### Following the mean nearest-neighbour distance of Zr2N2O (I4/mmm) as the share of Zr replaced by Ti changes, up to the target value

For Zr2N2O (I4/mmm), where does the mean nearest-neighbour distance hit 1.88 Å, to within 0.01 Å, as we vary the share of Zr replaced by Ti? We find out with r2SCAN in the unnamed plane-wave code. What we have to work with is a fixed set of settings, namely 0, 25, 50, 75 and 100 %.

Beginning at 25 %, the result is 1.97 Å. We're too high, and we need a second point to see the trend, so we run at 0 %. The result is 2.04 Å. The linear estimate from the last two runs is about 57 %. We take 50 %, as close as we can get, which gives 1.93 Å.

A straight line through the last two runs reaches the target at about 73 %. The nearest setting we can use is 75 %, and it gives 1.90 Å. Drawing a straight line through the last two points puts the target near 92 %, so we go to 100 %, the closest available setting, and get 1.88 Å. That is within the tolerance of the target, so the search stops here.